The task: among 12 crystals of space group P-3m1, find one with a band gap of 0.38 eV, give or take 0.05 eV. Each candidate is calculated separately with r2SCAN, using VASP 6.6.1. The structures used here were relaxed beforehand with r2SCAN+D3(BJ). For every candidate the mean atomic mass is already known. Here it is:

| candidate | mean atomic mass (u) |
|---|---|
| Ga2NiS4 | 47 |
| Sn2TeSe3 | 100 |
| Mg2In2Te2O3 | 65 |
| ZrSn3Se8 | 90 |
| Zr2HfS6 | 61 |
| Pd3P2S8 | 49 |
| Hf2TiSe6 | 98 |
| HfTaSe4 | 113 |
| BiS | 121 |
| ZrSn3S8 | 59 |
| Hf2TiS6 | 66 |
| GeSnSe4 | 85 |

To choose the next candidate, we use a trend from earlier results for crystals of space group P-3m1: where the mean atomic mass is higher, the band gap is mostly smaller.

We start with Hf2TiS6, which gives 0.66 eV. Too high a result points to a higher mean atomic mass, and ZrSn3Se8, at 90 u, is calculated next, yielding 0.41 eV. So this crystal is the one we were looking for.